**The effective hole mass of crystals that contain indium: selecting a candidate with a desired value**

Which of 13 crystals that contain indium has an effective hole mass of 0.332 mₑ, to within 0.020 mₑ? To answer this, the effective hole mass is calculated with PBE+D3(BJ) in CP2K for one candidate at a time.

Earlier calculations provide the minimum direct gap for every candidate, as given in the following table.

```
candidate,minimum direct gap (eV)
GaIn5Se6 (Cm),0.318
InAlN2 (P-4m2),1.134
InP (zinc blende),0.548
GaIn3S4 (Pm),0.704
LaInTe3 (P3m1),0.551
AlGa2In2P5 (R3m),0.850
GaInSeS (P3m1),0.536
In2Te5 (I4/m),0.974
Ga5InTe6 (Cm),0.684
In6Se5S (Cm),0.359
AlInS3 (P6_3/mmc),1.134
Ga2InB2N5 (I-4m2),1.563
GaInCdO4 (R3m),0.595
```

The choice is guided by a trend in earlier results for crystals that contain indium: those with a larger minimum direct gap mostly show a larger effective hole mass.

GaInSeS is calculated first and gives 0.202 mₑ. Being too low, this value points to a crystal with a larger minimum direct gap. GaIn3S4, with 0.704 eV, is calculated next and gives 0.248 mₑ. A straight line through the preceding two results meets the target at a minimum direct gap of approximately 1.011 eV. The candidate closest to this is In2Te5, with 0.974 eV, and it yields 0.320 mₑ. The result matches the target of 0.332 mₑ, so this crystal is the one sought.